Li2Te (antifluorite): the strain along [001] under uniaxial stress that gives a chosen minimum direct gap

The question here is the strain along [001] under uniaxial stress at which the minimum direct gap of Li2Te (antifluorite) comes to 4.510 eV, within 0.004 eV. It is answered by calculations with PBE0@PBE in GPAW. The geometries come from an earlier relaxation with PBE. Calculations can be done at 0, +0.75, +1.5 and +2.25 % and at no other setting.

The first run, at +2.25 %, gives 4.482 eV.

A value that is too low at the outermost setting leaves a single direction open. The search therefore continues with +1.5 % and obtains 4.510 eV.

The result lies close enough to 4.510 eV, so the search stops after two runs.